Which of 11 crystals of four elements reaches a band gap of 1.31 eV, within 0.10 eV? Each candidate is calculated in turn with AM05+U in VASP 6.6.1. The calculations start from structures relaxed earlier with r2SCAN. Already known for each candidate is the mean atomic mass, listed as follows.

```json
[
  {"candidate": "Ti2FeNiO6", "structure": "R3", "mean atomic mass (u)": 30.6},
  {"candidate": "Ba2NbFeO6", "structure": "P4/mmm", "mean atomic mass (u)": 51.9},
  {"candidate": "Li3Fe3PdO8", "structure": "R-3m", "mean atomic mass (u)": 28.2},
  {"candidate": "CaZnC2O6", "structure": "R-3", "mean atomic mass (u)": 22.5},
  {"candidate": "CaMnC2O6", "structure": "R-3", "mean atomic mass (u)": 21.5},
  {"candidate": "Mg2ZnNiO4", "structure": "Pm", "mean atomic mass (u)": 29.6},
  {"candidate": "VCuBr2F", "structure": "P2/m", "mean atomic mass (u)": 58.7},
  {"candidate": "CaMgC2O6", "structure": "R-3", "mean atomic mass (u)": 18.4},
  {"candidate": "Mg4ZnNi3O8", "structure": "P-6m2", "mean atomic mass (u)": 29.2},
  {"candidate": "Ti2AlCuO6", "structure": "R3", "mean atomic mass (u)": 28.2},
  {"candidate": "CaHgC2O6", "structure": "R-3", "mean atomic mass (u)": 36.1}
]
```

Since earlier results for crystals of four elements mostly pair a higher mean atomic mass with a smaller band gap, the search is steered accordingly.

The search starts with Mg2ZnNiO4, which gives 1.47 eV. Since the result lies above the target, the next candidate should have a higher mean atomic mass. The choice is Ti2FeNiO6 (30.6 u), giving 1.37 eV. This is the crystal in question, and no further candidates need be examined.